Computational search for a given Young's modulus in crystals that contain titanium

The search concerns which of 14 crystals that contain titanium has a Young's modulus of 390.42 GPa to within 10.00 GPa. Candidates are evaluated one by one using PET-OMAD-S in UPET. The mean nearest-neighbour distance of each candidate, as known from earlier calculations, is listed in the following table.

| candidate | mean nearest-neighbour distance (Å) |
|---|---|
| Ti4SeS7 (R3m) | 2.4102 |
| TiMoN2 (P6_3/mmc) | 2.1353 |
| TiGaN2 (P4/mmm) | 2.0928 |
| Ti2CdSi (Imma) | 2.6810 |
| TiGa3 (I4/mmm) | 2.6480 |
| TiTaGe2 (Pmm2) | 2.7018 |
| ZrTiSi2 (Pmmm) | 2.7000 |
| ZrTi3Si4 (Pmmm) | 2.6309 |
| Zr3Ti3C2N4 (Pmm2) | 2.1687 |
| Ti3Ta2NbC6 (P2/m) | 2.1610 |
| TiNb4AlC2 (P-6m2) | 2.3539 |
| Ba2HfTiO6 (Fm-3m) | 2.1689 |
| TiTa4Mo5 (P4/mmm) | 2.7518 |
| TiAl2Ag (P4/mmm) | 2.7900 |

Candidates are selected on the basis that, for crystals that contain titanium, earlier results mostly link a larger mean nearest-neighbour distance with a lower Young's modulus.

A value of 129.80 GPa is obtained for ZrTiSi2, the first candidate.

A smaller mean nearest-neighbour distance is sought next because the value is too low, and Ba2HfTiO6, with a mean nearest-neighbour distance of 2.1689 Å, gives 256.75 GPa.

As the result is too low, TiGaN2 is calculated next, its mean nearest-neighbour distance of 2.0928 Å being smaller. It yields 393.47 GPa.

With this value, the target of 390.42 GPa is reached, and this crystal was taken as the answer after three runs.